Among 11 crystals that contain cobalt, one with a Young's modulus of 182 GPa (tolerance 1 GPa) is sought. Each candidate is calculated in turn at the MEAM level in LAMMPS. Values of volume per atom for each candidate, from earlier calculations, are listed below.

| candidate | structure | volume per atom (Å³) |
|---|---|---|
| MnFe2Co2Ni7 | Amm2 | 11.3 |
| MnFeCo6 | P4/mmm | 11.2 |
| Fe4CoNi | Pm | 11.6 |
| MnFe4Co2 | Fmm2 | 11.6 |
| MnFe4Co3 | Pm | 11.6 |
| CoCu | Fd-3m | 11.6 |
| MnFeCo3Ni3 | P4mm | 11.2 |
| Fe4CoNi | Amm2 | 11.6 |
| MnCoNi6 | P4/mmm | 11.1 |
| MnCo3 | Pmm2 | 11.2 |
| Fe2CoNi3 | C2 | 11.4 |

In earlier results for crystals that contain cobalt, volume per atom and Young's modulus mostly change in opposite directions. Candidates are chosen accordingly. MnFe2Co2Ni7 is calculated first and gives 221 GPa. The result exceeds the target. The next candidate has a larger volume per atom: Fe4CoNi (Pm) (11.6 Å³), which gives 181 GPa. With this result the target of 182 GPa is met. This is the crystal sought.